The aim is to find the pressure at which the lattice parameter a of ScNbFe4 (P-6m2) reaches 4.8278 Å, to within 0.0060 Å. This is determined from calculations with PET-OMat-S in UPET 0.3.1. The settings open to calculation are limited to 0, 2.5, 5 and 7.5 GPa.

The search begins at 0 GPa, which gives 4.8692 Å. At this stage the result is too high. It is known that pressure usually shortens the lattice parameters, so the search moved to 5 GPa, which gave 4.7731 Å. A linear estimate from the last two runs puts the target at roughly 2.2 GPa. The closest setting available is 2.5 GPa, and it gives 4.8239 Å. The result is within the tolerance, and no further runs are needed.